Calculations with HSE06@PBE, performed in GPAW 26.7.0, are used to locate the thickness of a film with (001) faces at which SiGeN2O (P2_1) has an electron affinity of 3.29 eV, within 0.02 eV. The atomic positions and cell shapes come from a prior relaxation at the PBEsol level. Calculations are available only at the following settings: 4.8, 9.6, 14.4 and 19.3 Å.

The search begins at 14.4 Å, where the result is 3.23 eV. The result is too low. To learn which way the value moves, a second calculation is made at 9.6 Å, which returns 3.30 eV. This meets the target within the tolerance, and two runs were needed in all.